**Band gap across crystals that contain phosphorus**

Which of 9 crystals that contain phosphorus has a band gap of 1.30 eV, within 0.07 eV? Candidates are calculated one at a time with HSE06 in PySCF. No relaxation was part of these runs. The structures had already been relaxed with PBEsol.

The mean atomic mass of each candidate is already known and is listed below.

```
candidate          mean atomic mass (u)
In4SbAs2P (P3m1)                  95.23
In4SbP3 (P-43m)                   84.25
AlP (zinc blende)                 28.98
GaBP2 (P-4m2)                     35.62
KCdP (P4/nmm)                     60.83
Al3GaSbAs2P (Pm)                  56.66
Al3P2N (P3m1)                     26.15
Al4As3P (P-4m2)                   45.46
In4SbAsP2 (P-4m2)                 89.74
```

For crystals that contain phosphorus, past results show a higher mean atomic mass usually together with a smaller band gap. Candidates are picked accordingly. First candidate: In4SbP3, with a band gap of 0.56 eV. Below target, so the next pick is KCdP, whose mean atomic mass, 60.83 u, is lower. Result: 1.30 eV. That matches the target within tolerance, and the search ends with this crystal.